SiSn3O8 (R-3): search over share of Sn replaced by Hf for a target band gap

I want to find the share of Sn replaced by Hf at which the band gap of SiSn3O8 (R-3) reaches 2.4 eV, within 0.2 eV, using PBEsol calculations in SIESTA 5.4.2. My runs have to be done at one of 0, 33.3, 66.7 and 100 %.

Run 1 at 66.7 %: 2.9 eV. Above target. One run is not enough to choose a direction, so next is 100 %, giving 3.0 eV. Further from the target than before. On the other side, 33.3 % gives 2.1 eV. I have to stop without a match. The target of 2.4 eV falls between the results for 33.3 % and 66.7 %, and no setting lies between those two. Neither result is close enough. 33.3 % comes nearest, at 2.1 eV. Interpolating linearly, the target would be reached at about 46 %.